Searching among crystals that contain potassium for a chosen density of states near the Fermi level

Which of 8 crystals that contain potassium has a density of states near the Fermi level of 0.200 states/eV per atom, within 0.020 states/eV per atom? The density of states near the Fermi level is calculated with LDA in SIESTA, one candidate at a time. The crystal structures used here had previously been relaxed with PBEsol. For each candidate, the mean atomic mass is available in advance, as shown here.

```
candidate          mean atomic mass (u)
KMnFeAs2 (Cmme)                   59.95
KC8 (P6/mmm)                      15.02
K2MnAgF6 (Fm-3m)                  35.50
K2MnCoF6 (P4/mmm)                 30.61
K2Sn2TeC (P3m1)                   75.87
KVCuN2 (P-4m2)                    36.32
K2AgRuF6 (Fm-3m)                  40.11
KTiSe2 (R3m)                      61.23
```

Earlier results for crystals that contain potassium show that those with a higher mean atomic mass mostly also have a higher density of states near the Fermi level, and this guides the choice among the candidates.

1. The first calculation, for K2Sn2TeC, yields 0.754 states/eV per atom.
2. The result exceeds the target, and the search turns to a lower mean atomic mass. The choice is K2MnAgF6, at 35.50 u, which yields 0.199 states/eV per atom.

With this value close to 0.200 states/eV per atom, the search has found its crystal after two runs.